Candidates from a set of 12 crystals of space group I4mm that contain selenium are calculated one at a time with PBEsol in GPAW, until one shows a density of states near the Fermi level of 0.630 states/eV per atom within 0.020 states/eV per atom.

For every candidate, the mean atomic mass is already known and appears in the following table.

```
candidate,mean atomic mass (u)
TaSbSe5,99.7
TaVSe5,89.5
BaBiSe2Br,116.8
Cd3TeSeS,96.0
SnPbSeO2,87.4
ZrMoSe5,83.1
HfMoSe5,95.6
CdSnPbSe3,112.5
WSiSe5,86.7
WSnSe5,99.6
BaCuSnSe4,90.8
TaNbSe5,95.5
```

Among crystals of space group I4mm that contain selenium, a higher mean atomic mass mostly goes with a lower density of states near the Fermi level in earlier results. We use this trend to choose the next candidate. The first candidate, CdSnPbSe3, gives 0.070 states/eV per atom. Being below the target, this points to a crystal with a lower mean atomic mass, and ZrMoSe5, at 83.1 u, yields 0.634 states/eV per atom. This crystal meets the requirement, and no further candidates need checking.